The search covers 13 crystals of two elements, of which one with a maximum zone-centre phonon frequency without LO shift of 444 cm⁻¹, to within 20 cm⁻¹, is required. Each candidate is calculated individually with PBE in GPAW.

The bulk modulus of each candidate is known from earlier calculations and is listed below.

```
candidate    structure  bulk modulus (GPa)
MgZn2      cubic Laves               64.99
MgTe       zinc blende               34.35
NbW               Cmmm              235.27
SnC           wurtzite              124.93
Al2Ni             Immm              126.42
GaP        zinc blende               78.97
SiC          NiAs type              245.69
NiCu2         fluorite              116.38
SrS          rock salt               48.87
TiC        zinc blende              165.46
Fe3Ge       Cu3Au type              179.80
SiO2          I4_1/amd              235.32
FeSi2           P4/mmm              181.02
```

In earlier results for crystals of two elements, the bulk modulus and the maximum zone-centre phonon frequency without LO shift mostly rise together, those with a higher bulk modulus having a higher maximum zone-centre phonon frequency without LO shift. This serves as a guide to the choice.

1. The first calculation, for FeSi2, gives a maximum zone-centre phonon frequency without LO shift of 541 cm⁻¹.
2. The result lies above the target. A candidate with a lower bulk modulus is therefore selected, namely TiC, at 165.46 GPa, and its calculation yields 546 cm⁻¹.
3. For TiC, the value departs from the target rather than approaching it. This shows that the bulk modulus is not all that matters, and further candidates are considered. Since the value exceeds the target, the next candidate should have a lower bulk modulus. The choice falls on Al2Ni (126.42 GPa), which gives 442 cm⁻¹.

This identifies the crystal sought, and the search concludes after three runs.